The question: at which share of In replaced by Al does the volume per atom of GaIn3P4 (P-43m) reach 23.092 Å³, within 0.200 Å³? Calculations with CHGNet 0.3.0 in the chgnet package answer it. Runs are available only at 0, 33.3, 66.7 and 100 %.

At 0 %, the first run yields 24.451 Å³. The first run used an extreme setting. Its value is too high. Only settings on one side remain. The next run uses 33.3 %. It gives 23.029 Å³. The result is close enough to 23.092 Å³. The search is complete after two runs.